## Screening crystals that contain tungsten by electron–phonon coupling constant

We search 11 crystals that contain tungsten for one with an electron–phonon coupling constant of 0.722, within 0.030. Each candidate is calculated in turn with r2SCAN in the unnamed plane-wave code. Here are the Fermi velocities of the candidates, from calculations done before.

| candidate | mean Fermi velocity (×10⁵ m/s) |
|---|---|
| TaW2Mo (F-43m) | 7.6 |
| RhIrWMo (Pmmm) | 7.4 |
| V3W (P4/mmm) | 4.0 |
| WMo3 (P4/mmm) | 4.9 |
| AlWMoC (P3m1) | 3.5 |
| TiAlW2 (P4/mmm) | 4.4 |
| VWN (R3m) | 3.2 |
| TiNiWMo (F-43m) | 2.7 |
| TaW2 (I4/mmm) | 7.9 |
| AgW3 (Cu3Au type) | 6.8 |
| IrRuWMo (Pmmm) | 6.3 |

The choice is guided by a trend seen in earlier results for crystals that contain tungsten: a higher Fermi velocity mostly means a smaller electron–phonon coupling constant.

The first candidate is TaW2Mo, and its electron–phonon coupling constant comes out as 0.206.

That falls short. A crystal with a lower Fermi velocity is next, namely AlWMoC at 3.5 ×10⁵ m/s, giving 0.722.

So this is the crystal that matches the target of 0.722, and the search ends.